### Crystals of space group P6/mmm screened for elastic constant C33

I used r2SCAN in VASP to find which of 11 crystals of space group P6/mmm reaches an elastic constant C33 of 114.37 GPa. The tolerance was 20.00 GPa, and each run covered one candidate. Each candidate's formation energy is known from earlier calculations, as follows:

```
candidate  formation energy (eV/atom)
HfB2                            -1.08
ScB2                            -0.90
SrSn2                           -0.47
YGa2                            -0.79
ThLaRu6B4                       -0.50
SrIn2                           -0.54
ThAg2                           -0.17
ZrB2                            -1.07
CoSn                             0.03
VB2                             -0.77
SrHg2                           -0.56
```

Earlier results for crystals of space group P6/mmm show that those with a higher formation energy mostly have a lower elastic constant C33. I used that to choose among the candidates.

1. I started with ZrB2, which gives 441.48 GPa.
2. The result is above the target. I moved to a crystal with a higher formation energy, SrSn2 with -0.47 eV/atom. It comes out at 44.35 GPa.
3. A straight line through the last two points suggests a formation energy of about -0.58 eV/atom. So I took SrHg2, at -0.56 eV/atom, the closest remaining match. That gives 36.07 GPa.
4. The rule of thumb doesn't hold for SrHg2. Its result moved away from the target, so formation energy is not the whole story. Since the value is too low, the next candidate is YGa2, with a lower formation energy of -0.79 eV/atom. Its result is 116.73 GPa.

This is the one. The search among the crystals stops here.